The goal here is to find the share of In replaced by Al at which In (I4/mmm) has a volume per atom of 17.328 Å³, within 0.500 Å³. We answer this with PBEsol, using ABINIT. Calculations are available at 0, 25, 50, 75 and 100 % and at no other settings.

A first calculation at 50 % yields 21.237 Å³. We are above the target, but one run cannot tell us the direction. A second run at 100 % gives 16.253 Å³.

The target lies between the results at 50 % and 100 %, so the next run is at 75 %, between the two. It gives 18.677 Å³. The target 17.328 Å³ lies between the results for 75 % and 100 %, which are neighbouring settings, but neither result is within the tolerance. The closest is 100 %, with 16.253 Å³. A straight line between the two results reaches the target at about 89 %.

The following table shows each of the runs described above, in chronological order.

```
share replaced (%),volume per atom (Å³)
50,21.237
100,16.253
75,18.677
```